Finding the biaxial strain in the (0001) plane that gives Ti2AlC (P6_3/mmc) a chosen strain normal to the plane

Using r2SCAN in the unnamed code, we look for the biaxial strain in the (0001) plane that brings the strain normal to the plane of Ti2AlC (P6_3/mmc) to 0.92 %, within 0.09 %. Calculations are available at -2, -1, +1 and +2 % and at no other settings.

A first calculation at +1 % yields -0.42 %. At this point the value is too low. It is known that a crystal that is stretched in a plane usually gets thinner across it, so the search moves to -1 %. The result there is 0.43 %. Following a straight line through the last two points, the target should lie near -2.2 %. So the next run is at -2 %, the closest setting, and gives 0.87 %. This meets the tolerance, and the search finishes.